The aim is to find the thickness of a film with (11-20) faces at which the work function of TiAl (WC type) reaches 3.482 eV, within 0.020 eV. This is determined by a series of PBE calculations in GPAW with local orbitals. All structures were first relaxed using PBEsol, and the present calculations were performed on these relaxed structures. Calculations are available only at the following settings: 4.3, 5.7, 7.1 and 8.5 Å.

The search begins at 7.1 Å, where the result is 3.383 eV.

As the result falls short of the target and its dependence on the setting is not yet known, a second point is taken at 4.3 Å, which gives 3.764 eV.

The target is bracketed by the runs at 4.3 Å and 7.1 Å. A run at 5.7 Å, between these settings, returns 3.470 eV.

This agrees with the target of 3.482 eV within the tolerance, and the search ends after three runs.

The complete set of runs, arranged in the order in which they were made, is given in the table below.

| thickness (Å) | work function (eV) |
|---|---|
| 7.1 | 3.383 |
| 4.3 | 3.764 |
| 5.7 | 3.470 |